## Determination of the biaxial strain in the (0001) plane at which LaSb5O12 (R-3m) attains a prescribed band gap

The task is to find the biaxial strain in the (0001) plane at which the band gap of LaSb5O12 (R-3m) reaches 4.46 eV, within 0.01 eV. This is answered by calculations with HSEsol in VASP. Before these calculations, the structures were relaxed with PBEsol. The settings for which runs can be made are limited to -2.4, -1.2, 0, +1.2 and +2.4 %. Values between or beyond these cannot be calculated.

A first run is made at 0 %. It gives 4.40 eV. As the value falls short of the target and one point gives no direction, a second calculation is carried out at +1.2 %. It yields 4.32 eV. Drawing a straight line through the last two points puts the target near -0.9 %. The next run is therefore made at -1.2 %, the nearest available setting, and gives 4.46 eV. This lies within the tolerance of the target value, and no further runs are needed.

The table below summarises every run described so far, arranged in the order of execution.

```
strain (%)  band gap (eV)
0                    4.40
1.2                  4.32
-1.2                 4.46
```